Here we're looking for the biaxial strain in the (0001) plane that gives Cu5Mo (R-3c) a density of 9.38 g/cm³, within 0.03 g/cm³. The calculations are done with PBEsol in SIESTA 5.4.2. The runs are limited to -1.5, 0, +1.5 and +3 %, with nothing in between.

First try: 0 %, which gives 9.45 g/cm³.

The value so far is too high, and we know that stretching a crystal usually lowers its density. That points us to +1.5 %, which gives 9.28 g/cm³. So the search ends without a match. The settings 0 % and +1.5 % sit next to each other and bracket 9.38 g/cm³, yet both miss the tolerance. The best we have is 0 % with 9.45 g/cm³, and interpolating linearly puts the target at roughly +0.6 %.